## Finding the pressure that gives Cs2BaZrS4 (P-3m1) a chosen lattice parameter a

The task is to find the pressure at which the lattice parameter a of Cs2BaZrS4 (P-3m1) reaches 4.142 Å, within 0.004 Å. Calculations with CHGNet 0.3.0 in the chgnet package answer it. The search is limited to 0, 0.5, 1 and 2 GPa. Runs cannot be made at any other setting.

At 0 GPa, the first calculation gives 4.156 Å. So far the result is too high. Since pressure usually shortens the lattice parameters, the search moves to 0.5 GPa. That run gives 4.143 Å. The target is met. The search ends here, after two runs.